**Searching films that contain arsenic for a target electron affinity**

The search covers 11 films that contain arsenic. The goal is an electron affinity within 0.03 eV of 3.99 eV, computed with PBE in GPAW for one candidate after another. The calculations start from structures that had already been relaxed with PBEsol. Earlier calculations give the band gap of each candidate:

```
candidate,crystal structure,film,band gap (eV)
Ga2AsN(11-20),R3m,3.6 Å,2.220
CdSnAsP(11-20),R3m,8.5 Å,0.414
BeGeAs2(11-20),P3m1,3.8 Å,1.518
GaAs(11-20),wurtzite,12.0 Å,1.173
Ga2InAs3(110),Cmc2_1,8.0 Å,1.349
GaTlAsP(11-20),P3m1,4.1 Å,1.677
GaInAsP(010),Pm,6.1 Å,0.642
Al2Ga4Sb3As3(010),Cm,12.5 Å,0.660
Si15As2N18(0001),–,"7 Å, As at the surface",1.202
Ga2In2Sb3As(11-20),–,"9 Å, As at the surface",1.062
Ga2InAs2P(100),I-4m2,8.1 Å,0.900
```

In earlier results on films that contain arsenic, the electron affinity was mostly smaller for those with a larger band gap. This trend guides the choice. The first candidate is Ga2AsN(11-20), with an electron affinity of 3.09 eV. The value is too low. Moving to a smaller band gap, we take Ga2InAs2P(100), whose band gap is 0.900 eV, and obtain 3.99 eV. This crystal is the one that was looked for, so the search ends after two runs.